### Controlling the lattice parameter a of NiCu (R-3m) through the pressure

A search was made for the pressure at which the lattice parameter a of NiCu (R-3m) equals 2.497 Å to within 0.001 Å, using PBE as implemented in SIESTA. Calculations are available only at 0, 1.5, 3 and 4.5 GPa, so the search is confined to these settings.

Starting at 0 GPa, the calculation gives 2.505 Å. Because pressure usually shortens the lattice parameters, a result that is too high points to the side of the range where 1.5 GPa lies, and the run at that setting gave 2.496 Å. This is close enough to the target of 2.497 Å, and the search ended after two runs. Exactly 2.497 Å would correspond, by interpolation between the runs, to roughly 1.33 GPa.